**Target minimum optical phonon frequency for LiAuF6 (R-3): search over biaxial strain in the (0001) plane**

The biaxial strain in the (0001) plane is sought at which LiAuF6 (R-3) has a minimum optical phonon frequency of 111.5 cm⁻¹, to within 0.6 cm⁻¹. The minimum optical phonon frequency is calculated with PBEsol using the unnamed plane-wave code. Runs can be performed at -1.6, -0.8, 0, +0.8 and +1.6 %, and at no other setting.

At 0 %, the first run yields 106.3 cm⁻¹. This is below the target, and a single run does not show which way to go, so a second run is made at -0.8 %. It gives 109.1 cm⁻¹.

A straight line through the last two runs reaches the target at about -1.49 %. The nearest available setting is -1.6 %, which gives 111.8 cm⁻¹. This is within the tolerance, and the search was stopped after three runs.